Which of these 14 crystals of four elements has a formation energy of −1.4723 eV/atom? We accept anything within 0.0900 eV/atom and check candidates one by one with LAK calculations in VASP. To guide the choice we have the mean atomic mass for all candidates, as listed here.

```
candidate    structure  mean atomic mass (u)
BaPbPBr           Pmm2                113.85
La2AlBiO6       P4/mmm                 60.98
Cs2AgSbBr6       Fm-3m                 97.49
RbLiSO            P3m1                 35.12
HfTaCN             R3m                 96.36
TaAlPb2O6       P4/mmm                 71.83
Na4WMoO8         F-43m                 35.70
Ti2SnPb3O9          Cm                 65.34
SrTi2PbO6        P-6m2                 48.65
CdHgTeSe          Pmm2                129.89
Cd4SiSnO8         P2/m                 51.74
AlAgSeS     I2_12_12_1                 61.47
CaSnB2O6           R-3                 27.64
TiTaNb2Re4        P2/m                144.93
```

To choose the next candidate, we lean on earlier results for crystals of four elements, which show that those with a higher mean atomic mass mostly have a higher formation energy.

We start with Cd4SiSnO8, and its formation energy comes out as −1.7897 eV/atom. This is below the target. The next crystal is Ti2SnPb3O9, whose mean atomic mass of 65.34 u is higher. It gives −2.3302 eV/atom. With Ti2SnPb3O9 we actually got further from the target, which the rule of thumb didn't predict. Clearly the mean atomic mass doesn't decide everything. With the value below the target, Cs2AgSbBr6 is tried next for its higher mean atomic mass of 97.49 u. The result is −1.4120 eV/atom. This is the crystal we were looking for, so the search ends here.